Biaxial strain in the (001) plane needed for a chosen strain normal to the plane in ZrAl3 (I4/mmm)

At what biaxial strain in the (001) plane does the strain normal to the plane of ZrAl3 (I4/mmm) reach −1.081 %, within 0.200 %? Calculations with SevenNet-l3i5 in SevenNet were used to find out. Calculations are available only at the following settings: -2, -1, +1 and +2 %.

Starting from −1 %, the first result is 1.038 %.

The value so far is too high. Since a crystal that is stretched in a plane usually gets thinner across it, the next setting to try is +1 %, which gives −1.055 %.

At +1 % the result is −1.055 %, close enough to −1.081 %. The search took two runs.